Selection of a crystal with a given maximum zone-centre phonon frequency without LO shift from a set of crystals of space group P-3m1 that contain oxygen

Which of 13 crystals of space group P-3m1 that contain oxygen has a maximum zone-centre phonon frequency without LO shift of 485.4 cm⁻¹, to within 10.0 cm⁻¹, is determined by calculating one candidate after another with PBEsol in VASP.

Values of mean nearest-neighbour distance from earlier calculations are given below for all candidates.

| candidate | mean nearest-neighbour distance (Å) |
|---|---|
| YGaCu2O4 | 1.9010 |
| BaHfAs2O8 | 1.8207 |
| Li2ScInO4 | 1.8682 |
| YGa2InO6 | 1.9920 |
| Rb2Al2Sb2O7 | 1.9854 |
| Ca2NiPtO6 | 1.9974 |
| Sr3ZrTi2O9 | 2.1175 |
| GaAu2BiO4 | 2.0741 |
| LaYAl2O6 | 1.9443 |
| Hf2CO | 2.2555 |
| BaSr2Ti3O9 | 2.1182 |
| Lu2SO2 | 2.3201 |
| YbYAl2O6 | 1.9258 |

Earlier results for crystals of space group P-3m1 that contain oxygen show that those with a larger mean nearest-neighbour distance mostly have a lower maximum zone-centre phonon frequency without LO shift. This was used to guide the choice of candidates.

A first calculation is performed for Ca2NiPtO6 and yields a maximum zone-centre phonon frequency without LO shift of 681.9 cm⁻¹. A crystal with a larger mean nearest-neighbour distance is required because the result lies above the target. Hf2CO, with a mean nearest-neighbour distance of 2.2555 Å, is calculated next and gives 652.5 cm⁻¹. As the value exceeds the target, a candidate with a larger mean nearest-neighbour distance is chosen, namely Lu2SO2 (2.3201 Å), which yields 478.5 cm⁻¹. This is within the tolerance of the target, 485.4 cm⁻¹, and this crystal is therefore identified as the one sought. The search ended after three runs.